It is asked which of 14 crystals of space group I-42m has an electronic permittivity of 6.60, within 0.07. The electronic permittivity is calculated with r2SCAN in the unnamed code for one candidate at a time.

The table below lists the minimum direct gap of the candidates, as obtained in earlier calculations.

| candidate | minimum direct gap (eV) |
|---|---|
| MgCd3S4 | 2.12 |
| Be2GaCuS4 | 2.80 |
| ZnGa2GeN4 | 2.09 |
| K3TaO8 | 4.11 |
| AlGaCu2S4 | 1.31 |
| NaZn2AlTe4 | 1.72 |
| Mg2AlAgTe4 | 2.31 |
| Mg2GaAgS4 | 2.72 |
| MgCd2HgS4 | 1.61 |
| Zr2HfTiO8 | 4.06 |
| Mg2InAgS4 | 2.22 |
| HfZnGa2N4 | 3.06 |
| Mg2GaAgSe4 | 2.00 |
| BeAl2SiP4 | 1.63 |

Among crystals of space group I-42m, earlier results indicate that the electronic permittivity is mostly lower where the minimum direct gap is larger. The candidates are selected with this in mind. The first candidate is Mg2AlAgTe4, for which an electronic permittivity of 6.04 is obtained. This result is too low, so a crystal with a smaller minimum direct gap is taken next: Mg2GaAgSe4, with a minimum direct gap of 2.00 eV. It gives 5.53. The result for Mg2GaAgSe4 moved away from the target, contrary to the rule of thumb, so the minimum direct gap evidently does not account for everything. The search is continued. To raise the result, a crystal with a smaller minimum direct gap is required, and AlGaCu2S4, with 1.31 eV, is selected. It gives 6.59. This crystal is therefore the one that was sought, and the search ends.